To find the biaxial strain in the (0001) plane at which ReMoSeS3 (P-6m2) attains a mean nearest-neighbour distance of 2.4267 Å, within 0.0005 Å, we performed a series of PBE+D3(BJ) calculations with VASP. Since runs are possible only at 0, +1, +2 and +3 %, the answer is restricted to these values.

The search started from 0 %, which gives a value of 2.4176 Å. It is known that stretching a crystal usually moves its atoms apart. As the current result was too low, this pointed to +2 % as the next setting, and the run there gave 2.4245 Å. The straight line defined by the last two results crosses the target at approximately +2.6 %, so the next run was made at +3 %, the nearest available setting. It yields 2.4270 Å. The result is thus within the tolerance, and the search concluded after three runs in total.